Target mean nearest-neighbour distance of Ti2MoN3 (P-3m1): search over pressure

At which pressure does the mean nearest-neighbour distance of Ti2MoN3 (P-3m1) reach 2.0649 Å, within 0.0020 Å? This is determined by calculations with PBEsol in VASP. No settings other than 0, 5, 10 and 20 GPa were considered in the calculations.

First, a run at 0 GPa is performed, giving 2.1042 Å. The next run used 10 GPa, which gave 2.0834 Å. This setting was chosen on the side indicated by physics, since pressure usually brings the atoms closer together and the preceding value was too high.

The last two runs, joined by a straight line, place the target at about 18.9 GPa. At 20 GPa, the nearest setting available, 2.0649 Å is obtained. The deviation from the target is within the tolerance. The search was therefore closed.

A complete record of the runs, arranged in the order in which they were made, is given in the table below.

| pressure (GPa) | mean nearest-neighbour distance (Å) |
|---|---|
| 0 | 2.1042 |
| 10 | 2.0834 |
| 20 | 2.0649 |